### Adjustment of biaxial strain in the (10-10) plane toward a set volume per atom for SiGe9 (R3m)

At which biaxial strain in the (10-10) plane does the volume per atom of SiGe9 (R3m) come to 21.8 Å³, within 0.1 Å³? This was answered with Tersoff calculations in LAMMPS 22 Jul 2025. Runs were possible only at -1.5, 0, +1.5 and +3 %.

The first run, at 0 %, gave 22.3 Å³.

It is known that stretching a crystal usually gives it more volume. Because the current value was too high, −1.5 % was chosen next. It gave 21.8 Å³.

The tolerance was met at this point, and the search for 21.8 Å³ was complete.